Target density of Pd2Ge (P-62m): determination of the required share of Ge replaced by Si

The share of Ge replaced by Si at which the density of Pd2Ge (P-62m) reaches 10.353 g/cm³ within 0.060 g/cm³ is sought. It is determined by PBEsol calculations with Quantum ESPRESSO 7.5. Results can be obtained at 0, 33.3, 66.7 and 100 % and at no intermediate or additional settings.

The first run, at 0 %, gives 10.721 g/cm³.
The opening run at the outermost setting gave too high a value. The search was accordingly continued on the only side left, with 33.3 %, for which 10.317 g/cm³ was obtained.
This result lies within the tolerance of the target value, so no further runs were made.
An exact 10.353 g/cm³ would correspond to about 30.3 %, as interpolated between the runs.